**Search among crystals of space group P31m that contain phosphorus for a specified lattice parameter a**

Which of 8 crystals of space group P31m that contain phosphorus has a lattice parameter a of 6.5128 Å, to within 0.0400 Å? Candidates are calculated one after another with MACE-MPA-0 in MACE 0.3.16.

The values of the mean atomic mass, known beforehand for all candidates, are given in the table below.

```
candidate     mean atomic mass (u)
Al2GaB3P3N3                   24.3
Al6Sb3AsP2                    55.3
Ga6Sb3AsP2                    76.7
Al6Sb3As2P                    59.0
Mg3Si2GeP3N3                  28.1
In6Sb3AsP2                    99.3
Al3GaIn2P6                    47.2
Eu3Zn6AsP5                    71.9
```

Previous results for crystals of space group P31m that contain phosphorus suggest that the lattice parameter a is mostly larger when the mean atomic mass is higher, and the candidates are chosen accordingly. The first candidate is Eu3Zn6AsP5, whose lattice parameter a comes out as 7.1086 Å. That is too high, so the next candidate has a lower mean atomic mass: Al3GaIn2P6, at 47.2 u. It gives 6.9394 Å. With the value too high, Mg3Si2GeP3N3 is chosen next for its lower mean atomic mass of 28.1 u. The calculation returns 6.1287 Å. The search ends here without a match. Judging by the results obtained so far and by the rule that guided the search, the crystal sought should have a mean atomic mass between 28.1 u and 47.2 u, yet none of the candidates not yet computed falls within that interval. The closest value found was that of Mg3Si2GeP3N3, at 6.1287 Å.